At which biaxial strain in the (010) plane does the mean nearest-neighbour distance of Ta2Nb2AsP3 (Cm) come to 2.5172 Å, within a tolerance of 0.0020 Å? To answer this, a series of PET-MAD-S 1.6 calculations was run in UPET 0.3.1. Calculations are available only at -2.4, -1.2, 0, +1.2 and +2.4 %, so the answer can be given only in terms of these settings.

The first setting tried is 0 %, which gives 2.5403 Å.

The present value is too high. Given that stretching a crystal usually moves its atoms apart, the appropriate step is towards -1.2 %, and the run at that setting returned 2.5306 Å.

The last two runs, joined by a straight line, suggest that the target lies at about -2.9 %. The next run therefore uses -2.4 %, the nearest setting available, and gives 2.5183 Å.

This lies within the tolerance of the target, and the search therefore ends here.